Finding the right biaxial strain in the (0001) plane for the minimum optical phonon frequency of BN (wurtzite)

In this part we want to find the biaxial strain in the (0001) plane at which the minimum optical phonon frequency of BN (wurtzite) reaches 475.2 cm⁻¹, within 0.5 cm⁻¹. To answer this we ran calculations with PBEsol in Quantum ESPRESSO 7.5. Only the settings -3, -1.5, 0, +1.5 and +3 % were possible for the runs.

The run at 0 % comes out at 469.6 cm⁻¹. The result is too low. With only one point the direction is unclear, so we checked +3 % as well: 464.6 cm⁻¹.

Drawing a straight line through the last two results puts the target near -3.4 %, so we ran the closest available setting, -3 %, and got 474.9 cm⁻¹. That is within the tolerance, so the search stops here.